**Finding a wanted ionisation energy among sheets that contain hafnium**

The aim is to find, among 14 sheets that contain hafnium, one with an ionisation energy of 6.41 eV ± 0.06 eV. Candidates are calculated one by one with LDA in Quantum ESPRESSO. The geometries used here come from a prior PBE+D3(BJ) relaxation. Earlier calculations give the band gap for each candidate. These values are listed below.

| candidate | form | band gap (eV) |
|---|---|---|
| Zr3HfSe8 | 3 layers | 0.18 |
| ZrHfN2Cl2 | single layer | 2.06 |
| HfS2 | 5 layers | 0.91 |
| Hf3TeSe5 | single layer | 0.27 |
| HfIN | 3 layers | 0.86 |
| HfNCl | 2 layers | 2.14 |
| HfSe2 | 4 layers | 0.29 |
| ZrHfS4 | 4 layers | 0.85 |
| HfTiS4 | single layer | 0.29 |
| HfPtS4 | single layer | 0.74 |
| HfSeS | single layer | 0.65 |
| ZrHf2S6 | single layer | 1.05 |
| HfCdCl6 | single layer | 3.52 |
| HfBrN | 3 layers | 1.84 |

For sheets that contain hafnium, a larger band gap mostly goes with a higher ionisation energy. The choice of candidate follows this.

The first candidate is HfPtS4. Its ionisation energy comes out at 6.19 eV. Too low. Next is ZrHf2S6, whose band gap is larger at 1.05 eV. The result is 6.54 eV. Linear estimate: a band gap of about 0.93 eV. Nearest candidate left: HfS2, with 0.91 eV. Result: 6.43 eV. This crystal is the one that was looked for.